SnTe (CsCl type): setting the volume per atom by pressure

At which pressure does the volume per atom of SnTe (CsCl type) reach 26.80 Å³, within 0.20 Å³? Calculations with HSE06 in VASP answer this. At settings other than 0, 2, 4 and 8 GPa, no runs can be done.

The search begins at 0 GPa, with a result of 28.84 Å³. So far the result is too high. Because pressure lowers the volume per atom, the search turns to 4 GPa. The run there gives 26.43 Å³. Between 0 GPa and 4 GPa the target is crossed. A run at 2 GPa, in between, gives 27.26 Å³. Outcome: no setting qualifies. The target, 26.80 Å³, sits between the results for the adjacent settings 2 GPa and 4 GPa, and both miss the tolerance. Best is 4 GPa, at 26.43 Å³. A linear estimate places the target near 3.1 GPa.